Finding the shear strain between [001] and [100] that gives Zn4CdSe4S (Imm2) a chosen band gap

For Zn4CdSe4S (Imm2), the band gap should reach 1.659 eV, within 0.005 eV. The shear strain between [001] and [100] needed is found with r2SCAN in VASP 6.6.1. Calculations are available only at 0, +1.2, +2.4 and +3.6 %.

Starting at 0 %, the value is 1.753 eV. At the first setting, which lies at one end of those available, the value is too high. It follows that the next candidate is +2.4 %. This run gives 1.694 eV. By a straight line through the last two points the target lies at about +3.8 %. The run at +3.6 %, nearest to it, gives 1.657 eV. The search therefore ends, since the result is within the tolerance.